### Identifying a crystal with the required density from among crystals of space group Pm that contain tin

Which of 15 crystals of space group Pm that contain tin has a density of 9.3 g/cm³, within 0.2 g/cm³? Candidates are calculated one by one, using PBE in Quantum ESPRESSO. For guidance, the mean atomic mass of each candidate, already known, is tabulated below.

| candidate | mean atomic mass (u) |
|---|---|
| Zn2CdSnO4 | 53.23 |
| GeSn3C2 | 75.46 |
| GeSn2N4 | 52.30 |
| TiSiSn2O8 | 36.78 |
| GeSn5N8 | 55.59 |
| HfSiGe3SnN8 | 46.80 |
| Cd3Pt3SnSb | 145.37 |
| Si16Ge2SnPb | 46.03 |
| CuAg5Sn2 | 105.04 |
| CdSnPbS3 | 89.08 |
| WSnO5 | 54.65 |
| ZrHf2SnO8 | 57.91 |
| Mg2GeSnO4 | 37.99 |
| TiSnPb2O6 | 67.70 |
| Cd3Sn2PbS6 | 81.18 |

In crystals of space group Pm that contain tin, earlier calculations show the density tending to be higher when the mean atomic mass is higher. Candidates are chosen with this in mind.

Cd3Sn2PbS6 was calculated first and gives 5.7 g/cm³. The value falls short of the target. We therefore moved to Cd3Pt3SnSb, whose mean atomic mass is higher at 145.37 u, and obtained 11.3 g/cm³. Being too high, this points towards a lower mean atomic mass. The candidate CuAg5Sn2, with a mean atomic mass of 105.04 u, gives 9.4 g/cm³. This crystal fits the target, and the search stops here.